Which of 13 crystals that contain arsenic has a density of 6.194 g/cm³, to within 0.200 g/cm³? We calculate the density one candidate at a time with PET-OMat-S in UPET.

Below, each candidate is shown with its mean atomic mass, which is known beforehand.

```
candidate      structure  mean atomic mass (u)
Ca6As3BrCl2         P31m                    51
GaB2As3             Imm2                    53
PtAs2O6            P-31m                    49
In8Sb7As            Fmm2                   115
CaIr2As2          I4/mmm                   115
NaScZn4As4          P2/m                    63
Mg3As2          P4_2/nmc                    45
AlGa4B3As4N4        P3m1                    43
Al2Ga3In5As10         Pm                    79
Li2AuAsS4          P-42m                    52
BaAgAs          P6_3/mmc                   107
Ga3In2As3P2           Cm                    73
Ga3Sb2As            P3m1                    88
```

Among crystals that contain arsenic, a higher mean atomic mass has in earlier results mostly gone with a higher density, and we use this to pick the next candidate.

1. First we calculate NaScZn4As4 and obtain 5.193 g/cm³.
2. Since the value is too low, we move to Al2Ga3In5As10, which has a higher mean atomic mass (79 u). The result is 4.959 g/cm³.
3. This goes against the rule of thumb, since Al2Ga3In5As10 moved away from the target. The mean atomic mass is clearly not the only factor, and the search goes on. We need a higher value, so we choose Ga3Sb2As with its higher mean atomic mass of 88 u. It gives 5.223 g/cm³.
4. The result is below the target. Next is BaAgAs, with a higher mean atomic mass of 107 u, which gives 6.210 g/cm³.

This is the crystal we were after, which ends the search after four runs.